## Finding the pressure that gives CoPtSi2 (Pm) a target mean nearest-neighbour distance

Calculations with PET-OMat-S in UPET are used to find at which pressure the mean nearest-neighbour distance of CoPtSi2 (Pm) comes to 2.3080 Å, within 0.0020 Å. Only the settings 0, 3, 6 and 12 GPa can be used.

First run: 0 GPa, giving 2.3278 Å. The current result is too high. It is known that pressure usually brings the atoms closer together. This points to 6 GPa, which gives 2.3078 Å. The target is met within the tolerance, and the search is complete.